# Search for a target band gap among crystals that contain tin

To identify which of 13 crystals that contain tin has a band gap of 3.065 eV within 0.100 eV, we compute the band gap of individual candidates sequentially with PBE in VASP 6.6.1.

The table below lists the previously known mean atomic mass of each candidate.

```
candidate,structure,mean atomic mass (u)
CaTi2SnO6,P4/mmm,35.1
Si5Sn3,R3m,62.1
Mg4SiSnO8,F-43m,26.6
ZrSnO4,I4_1/a,45.7
MgSnO2,Pmm2,43.8
TlSn3N,Pm-3m,114.9
ZnCdSn2Sb4,I-4,112.8
TaSn2SbO6,I4/m,63.6
Ag6SnBi,Pmm2,121.9
SrHfTiSnO6,F-43m,52.9
Si6SnC9,P3m1,24.7
HfGeSn2O8,Cmm2,51.4
BaSnF6,P2/m,46.3
```

As earlier results for crystals that contain tin show, candidates whose mean atomic mass is higher usually have a band gap that is smaller. The search is steered by this trend. We begin with BaSnF6, for which the band gap comes out as 1.004 eV. The value lies below the target. The next candidate, Mg4SiSnO8, has a lower mean atomic mass of 26.6 u and gives 2.982 eV. Its result meets the target of 3.065 eV, so this is the crystal that was looked for.